We sought which of 8 crystals that contain boron has an effective hole mass of 0.604 mₑ, within 0.010 mₑ, calculating the effective hole mass one candidate at a time with PBE in CP2K. Structural relaxation preceded these calculations and was done with r2SCAN.

For each candidate, the table below gives the band gap obtained in earlier calculations.

| candidate | structure | band gap (eV) |
|---|---|---|
| GaB5Sb2As4 | Cm | 0.38 |
| GaInBN3 | P3m1 | 1.00 |
| AlGaBN3 | P3m1 | 2.90 |
| YScBN3 | Pm | 0.90 |
| YGaBN3 | P3m1 | 1.62 |
| AlBP2 | P3m1 | 0.59 |
| GaB2PN2 | P3m1 | 0.85 |
| Sc2InBN4 | P3m1 | 1.06 |

The choice among the candidates is guided by earlier results for crystals that contain boron, in which a larger band gap mostly came with a larger effective hole mass. Calculated first, GaB5Sb2As4 has an effective hole mass of 0.246 mₑ. Since the result falls short of the target, we moved to a larger band gap and calculated YGaBN3 (1.62 eV), obtaining 0.606 mₑ. With this result, the search has found the crystal it was looking for, after two runs.